Among 16 crystals that contain magnesium, I looked for one with a density of 4.568 g/cm³, within 0.100 g/cm³, calculating one at a time with PET-OMAD-S in UPET 0.3.1.

For guidance I had the mean atomic mass of all candidates already, as in this table.

```
candidate       structure  mean atomic mass (u)
Li2Mg3As2S         P4/mmm                 33.59
Mg3ZnO4             Pm-3m                 25.29
Mg3ScB8            P6/mmm                 17.03
MgO           zinc blende                 20.15
CaMgO2               Pmmn                 24.10
LiMgAs       half-Heusler                 35.39
Mg4Se3O             Pm-3m                 43.77
MgTiAl2N4           P-6m2                 22.77
MgCdSe2              P3m1                 73.66
Mg6SiGeSn            Imm2                 40.58
Mg6SeS5             P-62m                 32.09
MgTl2C2             P-3m1                 91.42
Mg2Zn2CdTe5         I-4m2                 92.98
MgZnO2                R3m                 30.42
MgZn2CdSeS3            Cm                 55.33
MgGeBiP               R3m                 84.22
```

Earlier results for crystals that contain magnesium show that those with a higher mean atomic mass mostly have a higher density as well, so I used that to guide the choice.

I started with Mg2Zn2CdTe5, which gave 4.933 g/cm³. That is too high, so the next candidate needed a lower mean atomic mass: MgGeBiP, with 84.22 u. It gave 5.526 g/cm³. With MgGeBiP, the value went the wrong way despite the rule of thumb. The mean atomic mass evidently isn't the whole story. Since the result was too high, I moved to a crystal with a lower mean atomic mass, MgZn2CdSeS3 (55.33 u), and got 4.155 g/cm³. The value was below the target. Going to a higher mean atomic mass meant MgCdSe2, at 73.66 u, which gave 4.502 g/cm³. That matches the target of 4.568 g/cm³, so the search among the crystals ended here after four runs.